This entry records a search for the pressure that brings the Fermi velocity of TaSe2 (R3m) to 2.776 ×10⁵ m/s, with a tolerance of 0.020 ×10⁵ m/s. Each run uses r2SCAN+D3(BJ) in the unnamed code. Calculations are available only at 0, 2, 4, 6 and 8 GPa.

The first run, at 0 GPa, gives 2.741 ×10⁵ m/s. With the first result too low at an end of the range, only one side of the settings was left to try. Setting 2 GPa came next and yielded 2.836 ×10⁵ m/s. The target of 2.776 ×10⁵ m/s falls between the results of two adjacent settings, 0 GPa and 2 GPa, and no available setting lies between these. Neither result is within the tolerance. The best available is 0 GPa, giving 2.741 ×10⁵ m/s, and a straight-line estimate places the target near 0.7 GPa.